At which pressure does the lattice parameter a of ScAuSn (half-Heusler) reach 6.452 Å, within 0.002 Å? We answer this with r2SCAN calculations in VASP 6.6.1. Only the settings 0, 0.5, 1 and 1.5 GPa are available for runs.

We start at 0 GPa and obtain 6.466 Å. So far the result is too high. It is known that pressure usually shortens the lattice parameters, so 1 GPa is the next setting to try. It gives 6.446 Å.

A straight line through the last two runs reaches the target at about 0.70 GPa. The nearest available setting is 0.5 GPa, which gives 6.456 Å. The closest result is 6.456 Å for 0.5 GPa, which is still outside the tolerance. Its neighbour setting gives a result on the other side of 6.452 Å, so the target lies between 0.5 GPa and 1 GPa. A straight line through both results crosses the target at about 0.70 GPa.

The runs discussed on this page are summarised in the table below, in the order they were made.

| pressure (GPa) | a (Å) |
|---|---|
| 0 | 6.466 |
| 1 | 6.446 |
| 0.5 | 6.456 |